Here the target is a product of resistivity and mean free path of 4.098 ×10⁻¹⁶ Ω m² for V (bcc), within 0.200 ×10⁻¹⁶ Ω m², and the quantity we vary is the share of V replaced by Cr. Calculations are done with PBEsol in VASP. Keep in mind that calculations are available only at 0, 25, 50 and 75 %, so the answer has to be one of these settings.

The calculation at 50 % comes out at 5.617 ×10⁻¹⁶ Ω m². The value is above the target. With only one point we cannot yet tell the direction, so we try 25 %, which gives 3.988 ×10⁻¹⁶ Ω m².

This meets the target of 4.098 ×10⁻¹⁶ Ω m² within the tolerance, so no further runs are needed. For the record, interpolation between the runs places exactly 4.098 ×10⁻¹⁶ Ω m² near 26.7 %.